The question was at which biaxial strain in the (0001) plane the minimum direct gap of HgPbTe2 (R3m) would be 0.72 eV, with a tolerance of 0.01 eV. It was answered by runs with PBE+D3(BJ) in VASP 6.6.1. The runs were restricted to the following settings: 0, +1.2, +2.4 and +3.6 %.

The first run, at +3.6 %, gave 0.56 eV. The first run, at an extreme setting, had fallen short of the target. With only one direction open, +2.4 % came next. Its result was 0.65 eV.

A straight line through the last two runs reached the target at about +1.5 %. The nearest available setting, +1.2 %, gave 0.70 eV. The last step had gone the right way but not far enough, so the next run was made further on, at 0 %. It gave 0.72 eV. The result lay within the tolerance around the target of 0.72 eV, so no further run was made.